### Which biaxial strain in the (001) plane gives ZrO2 (P4_2/nmc) the wanted volume per atom

Runs with MACE-MPA-0 in MACE 0.3.16 determine at which biaxial strain in the (001) plane the volume per atom of ZrO2 (P4_2/nmc) equals 11.62 Å³, within 0.04 Å³. We can run calculations only at -2, -1, 0, +1 and +2 %.

We start at 0 % and obtain 11.76 Å³.

The value so far is too high. Since stretching a crystal usually gives it more volume, the search moves to −2 %, which gives 11.42 Å³.

A straight line through the last two runs reaches the target at about −0.8 %. The nearest available setting is −1 %, which gives 11.59 Å³.

With the result inside the tolerance around the target of 11.62 Å³, the search finishes after three runs.